For Si (diamond), the uniaxial stress should come to 1.17 GPa, within 0.30 GPa, and the task is to find the strain along [001] under uniaxial stress that does this. Calculations are made with r2SCAN in VASP. The setup allows runs at -2, -1, +1 and +2 %, with no settings in between or beyond these.

I start at -2 %, which gives -2.65 GPa. The value so far is too low. Since more stretching needs more tensile stress, the next run moves to +1 %, which gives 1.37 GPa. The result is within the tolerance, so no further runs are needed. The search took two runs in total.